We look for a crystal with a mean nearest-neighbour distance of 2.897 Å, give or take 0.020 Å, among 13 crystals that contain platinum. Each candidate is calculated in turn with r2SCAN in VASP.

The table below lists the mean atomic mass of each candidate, which is already known.

```
candidate             mean atomic mass (u)
TiPtSi2 (Pmmm)                        74.8
YPtAs (half-Heusler)                 119.6
TiMnAlPt (F-43m)                      81.2
MnPt2Sb (Heusler)                    141.7
AlPt (P2_13)                         111.0
NiPt (P4/mmm)                        126.9
Ni3PtAs8 (R-3)                        80.9
AgPt (CsCl type)                     151.5
TiNi2PtSi4 (Pm)                       59.1
PtAs (NiAs type)                     135.0
CuPtTeS (I-4m2)                      104.6
PtSeS (I2_12_12_1)                   102.0
Pt3Pb (Cu3Au type)                   198.1
```

For crystals that contain platinum, earlier calculations show that the mean nearest-neighbour distance is mostly larger where the mean atomic mass is higher. We made use of this trend when choosing candidates.

First we calculate YPtAs and obtain 2.766 Å. Since the value is too low, the next choice is AgPt, with a higher mean atomic mass of 151.5 u. Its result is 2.765 Å. The result for AgPt moved away from the target, against the rule of thumb, so the mean atomic mass is not all that counts. We continue the search. Since the value is too low, the next choice is Pt3Pb, with a higher mean atomic mass of 198.1 u. Its result is 2.897 Å. This is within the tolerance of the target value, so this crystal is the one we wanted and no further candidates need to be checked.